### Selection by minimum direct gap within a set of crystals of space group I-42m

To determine which of 8 crystals of space group I-42m has a minimum direct gap of 1.1 eV (tolerance 0.1 eV), successive PBEsol calculations were performed in GPAW, one candidate at a time. Values of volume per atom for each candidate, taken from earlier calculations, are listed below.

```
candidate   volume per atom (Å³)
Zr2HfGeO8                  10.80
Hf3SnS8                    20.11
K2HgSnTe4                  32.95
TiCu4S4                    16.81
Cs2HgSnTe4                 37.95
Hf3TiO8                    10.79
Rb2HgSnTe4                 35.10
Li3PS4                     19.39
```

The selection relied on a trend seen in earlier results for crystals of space group I-42m, in which a larger volume per atom usually accompanies a smaller minimum direct gap.

TiCu4S4 was calculated first, with a minimum direct gap of 1.7 eV. To lower the value, a candidate with a larger volume per atom was selected. Hf3SnS8, with 20.11 Å³, gave 1.2 eV. As the value lies within the tolerance, this is the crystal sought, found after two runs.